## Selecting from crystals of space group R3m by minimum direct gap

One candidate at a time, the minimum direct gap of 16 crystals of space group R3m is calculated with WC in FLEUR until one lies within 0.060 eV of 1.484 eV. The crystal structures had been relaxed with r2SCAN before these calculations. Already known for all candidates, the mean atomic mass is listed below.

```
candidate   mean atomic mass (u)
ZrSiC2                      35.8
NaGeI3                      95.3
CsGeI3                     117.2
YTaNi2Sn2                  104.1
Sc2AlIn2N5                  41.7
YNbNi2Sn2                   89.4
GaInN2                      53.1
CaZnO2                      34.4
YVNi2Sn2                    82.4
YSc2In2N5                   47.8
GeTe                       100.1
Sc2Ga2InN5                  41.4
BaTiO3                      46.6
MgZnSe2                     61.9
TlGeI3                     131.5
RbGeI3                     107.8
```

Guiding the choice is a trend seen in earlier results for crystals of space group R3m, where a higher mean atomic mass mostly goes with a smaller minimum direct gap.

The search opens with NaGeI3, which gives 1.032 eV. Too low. Next comes YVNi2Sn2, whose mean atomic mass is lower, at 82.4 u, and its result is 0.733 eV. Moving away from the target, the result for YVNi2Sn2 goes against the rule of thumb, and the mean atomic mass is evidently not all that counts. The search goes on. Since the result is below the target, the next candidate has a lower mean atomic mass. The choice is BaTiO3 (46.6 u), which gives 2.834 eV. A straight line through the last two results puts the target at a mean atomic mass of about 69.6 u. Of those left, MgZnSe2 comes nearest (61.9 u), and it gives 1.511 eV. With this result, the crystal sought has been found.